The question addressed by these PBEsol calculations in Quantum ESPRESSO is at which share of Tl replaced by Zn the lattice parameter a of YTl (CsCl type) equals 4.9712 Å, within a tolerance of 0.0200 Å. Runs can be performed at 0, 33.3, 66.7 and 100 %, and at no settings in between.

A first calculation at 66.7 % returns 5.0803 Å. To learn which way the value moves, a second run is made at 100 %, since the result so far is too high. This run gives 4.9741 Å. The result lies within the tolerance, and the search is complete after two runs.